The aim was to identify the strain along [001] under uniaxial stress at which LaAlO3 (cubic perovskite) has a volume per atom of 10.877 Å³, within 0.010 Å³. To this end, PBE+D3 calculations were carried out with SIESTA 5.4.2. The search is limited to the values -3, -2, -1 and 0 %, at which calculations can be performed.

The first calculation, performed at 0 %, yielded 10.958 Å³. The value obtained so far was too high. Since stretching a crystal usually gives it more volume, the search moved to -1 %, which gave 10.906 Å³.

The target is reached at about -1.6 % according to a straight line through the last two results. At -2 %, the closest available setting, 10.855 Å³ was found. The target of 10.877 Å³ falls between the results obtained with -2 % and -1 %, which are neighbouring settings, yet neither result lies within the tolerance. The nearer value, 10.855 Å³, corresponds to -2 %. An estimate of approximately -1.6 % is obtained by linear interpolation.